The question was which of 10 mercury-doped crystals that contain aluminium has a substitution energy of 0.887 eV, within 0.200 eV. The substitution energy was calculated with PBEsol in VASP, for one candidate at a time.

From earlier calculations, the following values of distance to the site's neighbours are available for the candidates:

| candidate | crystal structure | defect | mean distance to neighbours (Å) |
|---|---|---|---|
| Sc3AlN4 | R-3m | Hg-doped, cell of 32 atoms | 2.2987 |
| Al2AsP | P3m1 | Hg-doped, cell of 36 atoms | 2.5697 |
| AlGaIn2O6 | R3 | Hg-doped, cell of 40 atoms | 2.2620 |
| AlAgS2 | I-42d | Hg-doped, cell of 32 atoms | 2.5074 |
| Al2Pt | antifluorite | Hg-doped, cell of 24 atoms | 2.6854 |
| Nb3Al5 | Pmmm | Hg-doped, cell of 32 atoms | 2.9128 |
| YAlN2 | R-3m | Hg-doped, cell of 28 atoms | 2.4015 |
| Al10WMo | P312 | Hg-doped, cell of 36 atoms | 2.8234 |
| Al2B3P5 | Cm | Hg-doped, cell of 30 atoms | 2.4298 |
| AlIn2N3 | P3m1 | Hg-doped, cell of 24 atoms | 2.2883 |

Earlier results for mercury-doped crystals that contain aluminium show that those with a larger distance to the site's neighbours mostly have a lower substitution energy, and this was used to guide the choice of candidates. First, Hg-doped Al2B3P5 was calculated, with a result of 1.726 eV. Too high a result was obtained, and the next candidate, Hg-doped AlAgS2, was picked for its larger distance to the site's neighbours of 2.5074 Å. Its result is 3.391 eV. The result for Hg-doped AlAgS2 moved away from the target, against the rule of thumb, so the distance to the site's neighbours is not all that counts. The search was continued. To bring the result down, Hg-doped Al10WMo was taken next, as its distance to the site's neighbours of 2.8234 Å is larger. It gave 1.336 eV. The last two results, joined by a straight line, reach the target at a distance to the site's neighbours of about 2.8924 Å. The candidate nearest to this, Hg-doped Nb3Al5 (2.9128 Å), gave 0.794 eV. A value of 0.794 eV was obtained for Hg-doped Nb3Al5, which meets the target of 0.887 eV. Four runs were needed in all.